This search covers 8 crystals that contain bismuth. The target is a density of states near the Fermi level of 0.336 states/eV per atom, within 0.007 states/eV per atom, and each candidate gets its own PW91 run in Quantum ESPRESSO. Geometries were taken from an earlier relaxation with PBEsol.

Known values of the mean atomic mass for the candidates:

| candidate | mean atomic mass (u) |
|---|---|
| HgGeBi2 (P3m1) | 172.8 |
| InBi (P4/nmm) | 161.9 |
| HgSiBi2 (P3m1) | 161.7 |
| PdBi (NiAs type) | 157.7 |
| LaTi2BiO6 (P4/mmm) | 54.0 |
| HgPbBi2 (P3m1) | 206.4 |
| La2MgBiO6 (R-3) | 60.7 |
| Sn5Bi3 (R3m) | 152.6 |

In crystals that contain bismuth, a lower density of states near the Fermi level mostly goes with a higher mean atomic mass, according to earlier results. This guides the search.

The first candidate is HgGeBi2. Its density of states near the Fermi level comes out as 0.487 states/eV per atom.

The value is above the target. We move to a higher mean atomic mass and try HgPbBi2 (206.4 u), which gives 0.336 states/eV per atom.

This crystal fits, and the search is done after two runs.